Candidates: 13 crystals that contain selenium. The band gap of each is calculated in turn with PBE0 in PySCF 2.15.1 until one reaches 2.83 eV within 0.04 eV. Structural relaxation was done separately, with PBE+D3(BJ), prior to these calculations.

The mean atomic mass of each candidate is already known and is listed below.

```
candidate,mean atomic mass (u)
Ga4TeSeS2 (P3m1),68.7
SeS2 (C2),47.7
MoSe2 (P6_3/mmc),84.6
MoSeS (P-3m1),69.0
In4TeSe2S (P3m1),97.1
HfSnSe2S2 (P3m1),86.5
ZrSe2 (CdI2 type),83.1
MoSeS (P-6m2),69.0
TaSbSe5 (Pm),99.7
SnSe2 (CdI2 type),92.2
GaSe (P-6m2),74.3
Ga4TeSe2S (P3m1),74.6
TaInSe2S2 (Pm),86.3
```

Guide for crystals that contain selenium: a higher mean atomic mass mostly means a smaller band gap, according to earlier results.

Starting with MoSeS (P-3m1), the calculated band gap is 1.77 eV. The last value is too low. Moving to a lower mean atomic mass, the next candidate is SeS2, with 47.7 u. It gives 2.85 eV. This crystal is the one sought. The search is complete.